## Search among crystals that contain arsenic for a given minimum direct gap

The question is which of 8 crystals that contain arsenic has a minimum direct gap of 3.1 eV, within 0.1 eV. The minimum direct gap is calculated for one candidate at a time with HSE06 in VASP. All calculations start from structures previously relaxed with PBEsol.

Known in advance, the mean atomic mass of the candidates is shown below.

| candidate | structure | mean atomic mass (u) |
|---|---|---|
| PbAsO3 | Fm-3m | 66.02 |
| Ga2BAs3 | P3m1 | 62.50 |
| InB2Sb2As | Imm2 | 75.81 |
| In3Sb2As | I-4m2 | 110.48 |
| Mg3AsH3 | Pm-3m | 21.55 |
| Al2AsP | R3m | 39.96 |
| Li6AsN | P-6m2 | 16.32 |
| Ga2InAs3 | P3m1 | 79.84 |

In earlier results for crystals that contain arsenic, the minimum direct gap is mostly smaller where the mean atomic mass is higher. This is used to choose the next candidate.

1. First in line is Ga2InAs3, whose minimum direct gap is 0.7 eV.
2. Too low. Next comes Mg3AsH3, whose mean atomic mass is lower, at 21.55 u, and its result is 3.1 eV.

Its value matches the target of 3.1 eV within the tolerance, so the search ends here.